**Strain along [100] under uniaxial stress as a control on the mean nearest-neighbour distance of Cu2SiS3 (Cmc2_1)**

At which strain along [100] under uniaxial stress does the mean nearest-neighbour distance of Cu2SiS3 (Cmc2_1) come to 2.1686 Å, within 0.0004 Å? Calculations with r2SCAN in the unnamed code are used to answer this. The available settings were limited to -2, -1, 0, +1 and +2 %.

A first run is made at +1 % and gives 2.1738 Å.
It is known that stretching a crystal usually moves its atoms apart. With the current value too high, this points to 0 %, and the result there is 2.1716 Å.
A straight line through the last two runs reaches the target at about -1.4 %. The nearest available setting is -1 %, which gives 2.1694 Å.
That step was in the right direction yet too small. Going further, to -2 %, gives 2.1672 Å.
None of the settings meets the tolerance. The results for -2 % and -1 %, which are neighbours, lie on either side of 2.1686 Å. Closest is -1 % with 2.1694 Å, and linear interpolation between the two places the target near -1.4 %.

The table that follows gives every run in the sequence in which it was carried out.

| strain (%) | mean nearest-neighbour distance (Å) |
|---|---|
| 1 | 2.1738 |
| 0 | 2.1716 |
| -1 | 2.1694 |
| -2 | 2.1672 |